The task is to find, among 10 crystals of space group R3m, a crystal with a volume per atom of 15.968 Å³, to within 0.400 Å³. Each candidate is calculated separately with LDA in SIESTA. The following table gives the known mean atomic mass for each candidate.

| candidate | mean atomic mass (u) |
|---|---|
| Si3Ge2Sn2C3 | 50 |
| BSbAsN | 55 |
| MgHgS2 | 72 |
| Zr2Si3GeC4 | 39 |
| HfTiN2 | 64 |
| AlGaIn2P4 | 56 |
| Si3C2 | 22 |
| Cd4SnTe4Se | 116 |
| Ga4SbAsP4 | 60 |
| Tl4GeC2 | 131 |

Earlier results for crystals of space group R3m suggest a rule. Those with a higher mean atomic mass mostly show a larger volume per atom, and this steers the choice.

We start with Cd4SnTe4Se and obtain a volume per atom of 25.727 Å³.

This is too high, so the next candidate has a lower mean atomic mass: BSbAsN, with 55 u. It gives 16.645 Å³.

Drawing a straight line through the last two results gives a mean atomic mass of about 50 u for the target. Next, then, is Si3Ge2Sn2C3 (50 u), with 16.123 Å³.

This crystal is the one that was looked for, and the search ends.